I wanted to find out which of 8 crystals with the fluorite structure had a volume per atom of 16.455 Å³, within 0.700 Å³. The candidates were calculated one at a time with MS2 in VASP. The mean atomic mass of each candidate was already known and is listed in the following table.

| candidate | mean atomic mass (u) |
|---|---|
| ZrO2 | 41.07 |
| NbH2 | 31.64 |
| PbF2 | 81.73 |
| SnF2 | 52.24 |
| SrCl2 | 52.84 |
| HfO2 | 70.16 |
| GeSn2 | 103.35 |
| TiO2 | 26.62 |

For crystals with the fluorite structure, earlier results had shown that a higher mean atomic mass mostly went with a larger volume per atom. The next candidate was chosen with this in mind.

First, HfO2 was calculated, giving a volume per atom of 10.568 Å³.

Since the result was below the target, I moved to a higher mean atomic mass and took PbF2 (81.73 u). This gave 16.655 Å³.

This matched the target of 16.455 Å³, and the search was stopped.